**Setting the mean nearest-neighbour distance of HfTi (Cm) through the thickness of a film with (010) faces**

The task was to find, by calculation with PBEsol in the unnamed code, the thickness of a film with (010) faces at which HfTi (Cm) has a mean nearest-neighbour distance of 2.769 Å within 0.003 Å. Keep in mind that we can run it at 4.6, 6.1, 7.6 and 9.2 Å, and at no other setting.

Starting at 6.1 Å, the result was 2.814 Å. That is too high, and from one run alone it isn't clear which way to go, so the second run was at 9.2 Å. It gave 2.833 Å. Since the last step took the result further from the target, the next run was at 4.6 Å, in the opposite direction. It gave 2.768 Å. This result is close enough to 2.769 Å, so no further runs are needed. The search took three runs in total.